# Locating the biaxial strain in the (11-20) plane at which Y3Cu2 (P6_3/m) reaches a target mean nearest-neighbour distance

The aim is to find the biaxial strain in the (11-20) plane that brings the mean nearest-neighbour distance of Y3Cu2 (P6_3/m) to 2.7434 Å, within 0.0010 Å. We answer this with PBEsol in VASP. The available settings are limited to 0, +1, +2 and +3 %.

The search begins at +1 %, which gives 2.7542 Å.

The value exceeds the target. To find the direction, we run a second calculation at 0 %, which gives 2.7610 Å.

A straight line through the last two runs reaches the target at about +2.6 %. The nearest available setting is +3 %, which gives 2.7410 Å.

The runs at +1 % and +3 % fall on either side of the target. We choose +2 %, between them, and find 2.7466 Å.

The target of 2.7434 Å falls between the results of the adjacent settings +2 % and +3 %. Both miss the tolerance, so the search finds no suitable setting. The best of the two is +3 %, which gives 2.7410 Å, and a straight line between the results meets the target at about +2.6 %.